Screening crystals that contain nickel for a target longitudinal speed of sound

The search covered 11 crystals that contain nickel, and the aim was a longitudinal speed of sound of 5.73 km/s, within 0.08 km/s. The longitudinal speed of sound was obtained for each candidate in turn with PET-OMat-S in UPET. Already known for all candidates was the mean atomic mass, as shown in the following table.

| candidate | mean atomic mass (u) |
|---|---|
| CoNi (P4/mmm) | 58.8 |
| Ni3Pd2PtSiGe2 (Pm) | 84.1 |
| Al2CoNi (P4/mmm) | 42.9 |
| Al5Fe2Ni3 (C2/m) | 42.3 |
| SrTiNi2Bi2 (R3m) | 111.8 |
| Sc2Al3Ni (P-3m1) | 38.3 |
| Co5NiRu2 (P4/mmm) | 69.4 |
| Al5Ni (P2/m) | 32.3 |
| NbAl2Ni (I-4m2) | 51.4 |
| Ni3Pd3SiGe2 (Pm) | 74.3 |
| Fe6NiPtB8 (C2) | 42.2 |

Previous results had indicated that, among crystals that contain nickel, a higher mean atomic mass usually meant a lower longitudinal speed of sound, and candidates were chosen with this in view.

A first calculation, for Al5Ni, gave a longitudinal speed of sound of 6.34 km/s.

This was too high, so a crystal with a higher mean atomic mass was taken next: Al2CoNi, whose mean atomic mass was 42.9 u. It gave 6.47 km/s.

With Al2CoNi, the search moved away from the target, contrary to the rule of thumb. The mean atomic mass clearly did not account for everything, and the search continued. As the value was above the target, CoNi was calculated next, having a higher mean atomic mass, 58.8 u. It gave 5.94 km/s.

A straight line through the last two results put the target at a mean atomic mass of about 65.1 u. Of the candidates left, Co5NiRu2 came nearest, at 69.4 u, and it gave 5.68 km/s.

This crystal was therefore the one sought, and the search ended after four runs.